The following question is considered: which of 12 crystals of space group I-42d has an effective electron mass of 1.08 mₑ, within 0.02 mₑ? The effective electron mass is obtained with GLLB-SC in GPAW, one candidate after another. Relaxation of the crystal structures had been carried out with PBEsol before the present calculations were made. Earlier calculations provide the band gap for every candidate. These values are collected in the following table.

```
candidate  band gap (eV)
CdGeP2               1.6
GeO2                 6.8
CO2                 11.8
AlInAs2              1.7
MgGeN2               4.5
SiS2                 5.1
InAlSb2              1.3
ZnSnP2               1.7
ZnSiP2               2.2
CuBS2                3.1
SiO2                10.2
GeSn2N4              1.7
```

In earlier results for crystals of space group I-42d, the effective electron mass mostly rises with the band gap, a larger band gap going with a larger effective electron mass. This trend guides the selection. The calculation is first performed for CdGeP2, yielding an effective electron mass of 0.10 mₑ. This result is too low, so a crystal with a larger band gap is taken next: CO2, with a band gap of 11.8 eV. It gives 1.07 mₑ. With this, the crystal that was sought has been found.